## Tuning the mean nearest-neighbour distance of Cd5Se2S3 (R3m) by biaxial strain in the (0001) plane

This entry determines, by PBEsol calculations in VASP, the biaxial strain in the (0001) plane at which Cd5Se2S3 (R3m) attains a mean nearest-neighbour distance of 2.553 Å within 0.001 Å. I can only run calculations at the following settings: 0, +1, +2 and +3 %.

A first calculation at 0 % yields 2.546 Å.

The value so far is too low. Since stretching a crystal usually moves its atoms apart, I move to +1 %, which gives 2.553 Å. This is within the tolerance, so I stop here.